For Al4SbAs3 (P-43m), I searched for the share of Al replaced by Ga that gives a transverse speed of sound of 3.14 km/s within 0.02 km/s, using r2SCAN in VASP. Only 0, 25, 50, 75 and 100 % can be run, and nothing in between.

At 50 % the result is 3.02 km/s.
Too low. With a single point the direction is unknown, so a second run at 75 %: 2.92 km/s.
The last two runs, joined by a straight line, reach the target at roughly 20 %. At 25 %, the nearest possible setting, the result is 3.13 km/s.
That is within the tolerance of the target, so the search stops here after three runs.

The full list of runs, in order of execution:

| share replaced (%) | transverse speed of sound (km/s) |
|---|---|
| 50 | 3.02 |
| 75 | 2.92 |
| 25 | 3.13 |